### Minimum direct gap of WTeSe (P-6m2) versus biaxial strain in the (0001) plane: search for a target value

Runs with PBE+D3(BJ) in the unnamed plane-wave code determine at which biaxial strain in the (0001) plane the minimum direct gap of WTeSe (P-6m2) comes to 0.547 eV, within 0.020 eV. Runs can be made at -1.5, -0.75, 0, +0.75 and +1.5 % and at no other settings.

The first run, at 0 %, gives 0.726 eV. Since the value is too high and one point gives no direction, −0.75 % is tried next, giving 0.832 eV. By linear estimate from the last two runs, the target lies at about +1.27 %. The run at +1.5 %, the nearest setting available, gives 0.543 eV. The result is within tolerance, which ends the search after three runs.